# Biaxial strain in the (111) plane as a means of setting the mean nearest-neighbour distance of OsSi (P2_13)

Using Quantum ESPRESSO at the PBE level, we search for the biaxial strain in the (111) plane at which OsSi (P2_13) attains a mean nearest-neighbour distance of 2.3789 Å, to within 0.0008 Å. Runs are available exclusively at -2, -1, 0, +1 and +2 %, and no intermediate settings were examined.

The first calculation, at 0 %, gives 2.3852 Å. The result to date is too high. It is established that stretching a crystal usually moves its atoms apart, so the search continues with -1 %, for which a value of 2.3819 Å is obtained. A linear estimate from the two latest runs gives approximately -1.9 %. Running at the nearest available setting, -2 %, yields 2.3785 Å. As this matches 2.3789 Å within the tolerance, the procedure is complete after three runs.